**Selecting from crystals that contain vanadium by shear modulus**

The shear modulus is to be 141.5 GPa, within 5.0 GPa, for one of 10 crystals that contain vanadium. Candidates are calculated singly with PET-OMat-S, using UPET 0.3.1. The following table lists the formation energy for each candidate, taken from earlier calculations.

```
candidate  structure  formation energy (eV/atom)
Zr2VCN2        P-3m1                      -1.205
VAg8          I4/mmm                       0.140
VW2N3           Amm2                      -0.589
VMoSi2Ge2       Aem2                      -0.255
NbV2WSi8        Pmmm                      -0.392
Ti2VSi        P4/mmm                      -0.421
NbVC2           Imma                      -0.435
Hf2V2SiGe       P4mm                      -0.668
Hf2TiVMo8      P-4m2                       0.013
V2AlN       P6_3/mmc                      -0.813
```

Earlier results for crystals that contain vanadium show that those with a higher formation energy mostly have a lower shear modulus. This guides the choice.

Candidate 1 is Hf2TiVMo8, with a shear modulus of 57.0 GPa.

The value is too low. Moving to a lower formation energy, Hf2V2SiGe (-0.668 eV/atom) gives 62.4 GPa.

Below target, so the next candidate has a lower formation energy. This is Zr2VCN2, at -1.205 eV/atom, giving 142.6 GPa.

That is close enough to the target, so this crystal is the answer.